Which of 13 crystals of three elements has a mean nearest-neighbour distance of 1.843 Å, within 0.030 Å? The mean nearest-neighbour distance is calculated for one candidate at a time with LDA in CP2K.

The candidates and their known mean atomic masses are listed here.

```
candidate,mean atomic mass (u)
Al8SbP7 (R3m),34.65
ZnGe2O3 (C2/m),43.11
GaIn3N4 (Pm),58.78
Mg3H4Se5 (P-3m1),39.32
NiAs2O6 (P-31m),33.84
Si5GeSn2 (Amm2),56.31
Ge3P2N2 (P2_1/m),43.98
GeSnS2 (P4/mmm),63.86
MnZnTe2 (P-3m1),93.88
SiGeC (P3m1),37.58
Mo3SeS5 (Cm),58.57
Ge4Sn3C3 (Cm),68.27
Rb2SnCl6 (Fm-3m),55.82
```

In earlier results for crystals of three elements, those with a higher mean atomic mass have mostly shown a larger mean nearest-neighbour distance. The search makes use of this.

The first calculation, for SiGeC, yields 2.006 Å. The value lies above the target, so NiAs2O6, whose mean atomic mass of 33.84 u is lower, is calculated next, giving 1.862 Å. As the value meets the target of 1.843 Å within the tolerance, the search ends with this crystal.